Target: a mean nearest-neighbour distance of 2.626 Å ± 0.002 Å for HfSe2 (CdI2 type). The setting varied is biaxial strain in the (0001) plane, and each run is an LDA calculation in GPAW. The available settings are limited to -3, -1.5, 0, +1.5 and +3 %.

Starting at 0 %, the value obtained is 2.635 Å. It is known that stretching a crystal usually moves its atoms apart. As the value at this point was too high, -1.5 % was chosen next and returned 2.625 Å. As this is close enough to the target of 2.626 Å, no further runs were needed. Between the runs, an interpolated estimate for exactly 2.626 Å is -1.35 %.